# Target mean nearest-neighbour distance for Al4Ga2As3P3 (Pm): a search over biaxial strain in the (001) plane

Here the biaxial strain in the (001) plane is varied until the calculated mean nearest-neighbour distance of Al4Ga2As3P3 (Pm) lies within 0.001 Å of 2.367 Å. All runs use MACE-MPA-0+D3(BJ) in MACE. Runs are possible only at the following settings: -1.5, -1, -0.5 and 0 %.

A first calculation at 0 % yields 2.380 Å. The latest result is too high. The next setting is taken from the side indicated by the fact that stretching a crystal usually moves its atoms apart, so the search proceeds to -1 %, where the value is 2.371 Å.

Drawing a straight line through the two most recent results puts the target near -1.44 %, so the next run uses the closest available setting, -1.5 %, and obtains 2.367 Å. The value is close enough to the target, and the workflow ends the search at this point.